The question is this. At what share of S replaced by Se does the density of Na2S3 (Cmc2_1) reach 4.0 g/cm³, within 0.1 g/cm³? We answer it with PET-OMat-S+D3(BJ) calculations in UPET. We can only run the calculations at 0, 16.7, 66.7, 83.3 and 100 %.

At 66.7 %, the starting point, the value is 3.4 g/cm³.

That is too low. A second point is needed to see the trend. At 100 % the value is 4.0 g/cm³.

The target is met, so the search finishes.